Which of 10 elemental crystals has a longitudinal speed of sound of 5.21 km/s within 0.60 km/s? Longitudinal speed of sound is calculated one candidate at a time with WC in Quantum ESPRESSO.

Below are the mean nearest-neighbour distances of all candidates, as calculated earlier.

| candidate | structure | mean nearest-neighbour distance (Å) |
|---|---|---|
| Ta | bcc | 2.847 |
| Ni | fcc | 2.453 |
| C | P6_3/mmc | 1.540 |
| Au | fcc | 2.893 |
| W | bcc | 2.739 |
| V | bcc | 2.564 |
| Y | fcc | 3.519 |
| La | fcc | 3.646 |
| Pd | fcc | 2.750 |
| C | Ia-3 | 1.457 |

Among elemental crystals, those with a larger mean nearest-neighbour distance have mostly had a lower longitudinal speed of sound in earlier results, which guides the search.

1. For C (P6_3/mmc), the first candidate, longitudinal speed of sound is 18.03 km/s.
2. The value is above the target, so the next candidate has a larger mean nearest-neighbour distance. This is Au (2.893 Å), which gives 3.28 km/s.
3. By a straight line through the last two results, the target lies near a mean nearest-neighbour distance of 2.716 Å. W, at 2.739 Å, comes nearest and gives 5.23 km/s.

Match found after three runs: this crystal meets 5.21 km/s within tolerance.